We want a mean nearest-neighbour distance of 2.023 Å for IrWO4 (I4_1md), within 0.001 Å. The setting to change is the strain along [100] under uniaxial stress. All runs are CHGNet 0.3.0 calculations in the chgnet package. The choice is limited to -1.6, -0.8, 0, +0.8 and +1.6 %. A run at a setting in between is not possible.

The first run, at 0 %, gives 2.011 Å. With the value too low, and knowing that stretching a crystal usually moves its atoms apart, we choose +0.8 %. This run gives 2.019 Å.

Still not there. We continue in the same direction to +1.6 %, which gives 2.023 Å. This meets the target. The search is over after three runs.